A target net spin moment per atom among crystals of three elements

The question is which of 10 crystals of three elements has a net spin moment per atom of 0.20 μB, to within 0.01 μB. Candidates are calculated one after the other with PBE+rVV10L in VASP 6.6.1. All calculations start from structures that had been relaxed with PBEsol.

The density of states near the Fermi level of every candidate is known from earlier calculations. The following table collects these values.

```
candidate         structure  DOS within 0.2 eV of the Fermi level (states/eV per atom)
TiVO4                  Cmmm                                                      0.473
RuPbO3     cubic perovskite                                                      0.533
VWO5                   Amm2                                                      0.349
CaRuO3     cubic perovskite                                                      0.415
SrRuO3     cubic perovskite                                                      0.460
SrRuS3                 Imma                                                      0.770
K3CoF6                Fm-3m                                                      0.754
BaCoO3             P6_3/mmc                                                      0.477
NbVO4                  Cmmm                                                      0.543
Mn2AlCu                Pmmm                                                      0.793
```

Earlier results for crystals of three elements show that a higher density of states near the Fermi level mostly goes with a larger net spin moment per atom. This trend guides the choice of candidates.

For the first candidate, RuPbO3, the net spin moment per atom is 0.30 μB.

This result is too high. A crystal with a lower density of states near the Fermi level is taken next. This is BaCoO3, with a density of states near the Fermi level of 0.477 states/eV per atom, and it gives 0.20 μB.

With this result the sought crystal is found. The search is complete.